# Searching crystals of space group Immm for a given minimum direct gap

We are looking among 11 crystals of space group Immm for one with a minimum direct gap of 1.6 eV, give or take 0.1 eV. Each candidate is calculated separately with PBE in SIESTA 5.4.2. Here is the formation energy of each candidate, as found in earlier calculations.

```
candidate  formation energy (eV/atom)
YSc2In2N5                     -1.1427
Ca2Zn3O5                      -1.9646
Li2PdO2                       -1.3935
Zr2TiO6                       -3.3043
ZrSiGe2O8                     -2.1023
YIn2N3                        -0.5512
YAl2N3                        -1.3200
HfSiGe2O8                     -2.1346
YGa2N3                        -0.6604
Na3Ag2F5                      -2.1278
Sc6GaN7                       -1.8875
```

Earlier results for crystals of space group Immm show that those with a higher formation energy mostly have a smaller minimum direct gap. We use this to choose the next candidate.

The first candidate is YGa2N3, and its minimum direct gap comes out as 0.6 eV. Too low, which points to a lower formation energy. ZrSiGe2O8, at -2.1023 eV/atom, gives 1.8 eV. Fit a straight line to the last two results and the target falls at a formation energy of roughly -1.8620 eV/atom. We take Sc6GaN7, with -1.8875 eV/atom, and get 0.5 eV. Too low. We move to a lower formation energy and take Ca2Zn3O5, with -1.9646 eV/atom, which gives 1.5 eV. So this crystal is the one we were looking for.